The aim here is to find the share of Ir replaced by Pd at which the density of states near the Fermi level of Co3Ir2 (R-3m) reaches 1.278 states/eV per atom, within 0.010 states/eV per atom. The calculations use PBEsol in Quantum ESPRESSO 7.5. Calculations were possible only at 0, 25, 50, 75 and 100 %.

At 75 %, the first calculation gives 1.069 states/eV per atom. Since the value is too low and one run leaves the direction open, we add a run at 50 %, giving 1.115 states/eV per atom. We are closer, but not there yet, so we continue in the same direction to 25 %, which gives 1.201 states/eV per atom. A linear estimate from the last two runs puts the target near 3 %, so we run at 0 %, the closest setting available, and get 1.278 states/eV per atom. That meets the target: at 0 % the value is 1.278 states/eV per atom, after four runs in total.